# Tuning the mean nearest-neighbour distance of TaNb3Bi2As2 (Pmm2) by strain along [001] under uniaxial stress

Runs with LDA in VASP are used to find the strain along [001] under uniaxial stress at which TaNb3Bi2As2 (Pmm2) reaches a mean nearest-neighbour distance of 2.6902 Å. A deviation of up to 0.0009 Å is accepted. Calculations can be done for 0, +1.5, +3 and +4.5 % and for no other setting.

The first run, at 0 %, gives 2.6815 Å. The current value is too low. The next setting follows from physics, because stretching a crystal usually moves its atoms apart. We choose +1.5 %. It yields 2.6847 Å. Drawing a straight line through the last two results gives about +4.1 %. The nearest setting we can use is +4.5 %. There the value is 2.6926 Å. The last two runs, joined by a straight line, hit the target near +3.6 %. The closest available setting is +3 %, which gives 2.6883 Å. No setting meets the target. The results for the neighbours +3 % and +4.5 % bracket 2.6902 Å, but both miss the tolerance. The nearest is +3 %, at 2.6883 Å. Linear interpolation puts the target near +3.7 %.